Problem: at which biaxial strain in the (001) plane does the mean nearest-neighbour distance of TiWO5 (Pm) reach 1.831 Å, within 0.002 Å? Calculations with PBEsol in GPAW 26.7.0 answer this. The setting must be one of -2, -1, 0, +1 and +2 %, as no other runs are possible.

Run one is made at 0 % and gives 1.849 Å.

So far the result is too high, and stretching a crystal usually moves its atoms apart. This points to -1 % as the next setting. It gives 1.839 Å.

The straight line through the last two points meets the target near -1.8 %. Next, then, is -2 %, with 1.830 Å.

Since this lies within the tolerance of the target value, no further runs are needed.

Listed below, in order of execution, are the runs described so far.

| strain (%) | mean nearest-neighbour distance (Å) |
|---|---|
| 0 | 1.849 |
| -1 | 1.839 |
| -2 | 1.830 |